**Finding the pressure that gives CdZnS2 (P-4m2) a set minimum direct gap**

At which pressure does the minimum direct gap of CdZnS2 (P-4m2) come to 1.575 eV? We accept results within 0.009 eV. The calculations use PBE+D3 in CP2K 2026.2. Only the following settings are possible for the runs: 0, 1.5, 3 and 4.5 GPa.

At 0 GPa, the first run gives 1.400 eV. The search started at one end of the range, and the result was too low. That leaves only the settings on one side. I chose 1.5 GPa for the next run. The result was 1.463 eV. The last two runs give a linear estimate of about 4.2 GPa. The nearest available setting is 4.5 GPa. It gives 1.572 eV. This is within the tolerance, and the search is finished.